I want to find which of the 8 crystals that contain rhodium reaches a density of 7.0 g/cm³, within 0.1 g/cm³. To answer this I calculate one candidate at a time with r2SCAN in VASP. The mean atomic mass of each candidate is known in advance, as listed here.

| candidate | structure | mean atomic mass (u) |
|---|---|---|
| MnNiRhSn | F-43m | 83.8 |
| AlRh2 | I4/mmm | 77.6 |
| FeRh2O4 | spinel | 46.5 |
| Rh3Pb2Te2 | R-3m | 139.8 |
| Al3Rh | Cu3Au type | 46.0 |
| RhB | NiAs type | 56.9 |
| RhSe2 | rutile | 87.0 |
| VRh2Sn | I4/mmm | 93.9 |

Among crystals that contain rhodium, a higher mean atomic mass has mostly gone with a higher density in earlier results, so I chose the next candidate on that basis.

For VRh2Sn, the first candidate, I get 10.2 g/cm³.

The value lies above the target, which points to a lower mean atomic mass. The next candidate is Al3Rh, with 46.0 u, and it yields 5.4 g/cm³.

From the last two runs, a straight line reaches the target at a mean atomic mass of about 62.0 u. I took RhB (56.9 u), the nearest one left, and got 9.3 g/cm³.

Linear estimate from the last two results: a mean atomic mass of about 50.5 u. Nearest remaining candidate: FeRh2O4, with 46.5 u. Result: 6.9 g/cm³.

This is the crystal I was looking for, so the search ends here.